Exercise: at which biaxial strain in the (001) plane does the strain normal to the plane of Ba2HfTiO6 (Pmm2) reach 0.70 %, within 0.10 %? Calculations with PBEsol in Quantum ESPRESSO 7.5 answer this. Only the settings -2, -1, +1 and +2 % can be used for runs.

The first run, at +1 %, gives -0.68 %.

With the value too low and given that a crystal that is stretched in a plane usually gets thinner across it, the search moves to -1 %. Result: 0.75 %.

The result meets the target 0.70 % within the tolerance, so no further run is needed.